Selection from crystals that contain carbon on the basis of volume per atom

A crystal with a volume per atom of 11.83 Å³, within 0.30 Å³, was searched for among 12 crystals that contain carbon. To this end, the volume per atom was computed with VASP, using SG4, for one candidate at a time. For each candidate, the mean atomic mass is already known and is given in the table below.

```
candidate	structure	mean atomic mass (u)
Mg3BeC2	Pn-3m	17.7
MgBe7C4	P-43m	11.3
Zr3C	R-3c	71.4
GeC	Iba2	42.3
ScIn3C3	P6_3/mmc	60.8
V2GeC	P6_3/mmc	46.6
LuIn3C3	P6_3/mmc	79.4
V2GeC	R3m	46.6
Ti4CN2	I4/mmm	33.1
Be2C	antifluorite	10.0
Hf4CN2	I4/mmm	107.7
Mg2C	antifluorite	20.2
```

Earlier results for crystals that contain carbon show that those with a higher mean atomic mass mostly have a larger volume per atom. This trend was used to guide the choice of candidates.

1. A value of 13.26 Å³ was obtained for the first candidate, Mg2C.
2. The result lay above the target. Accordingly, a candidate with a lower mean atomic mass was selected, namely Be2C (10.0 u), which gave 6.66 Å³.
3. According to a linear estimate, the target corresponded to a mean atomic mass of about 18.0 u. The next candidate was Mg3BeC2 (17.7 u), which gave 11.71 Å³.

This crystal is therefore the one that was sought, and the search was ended.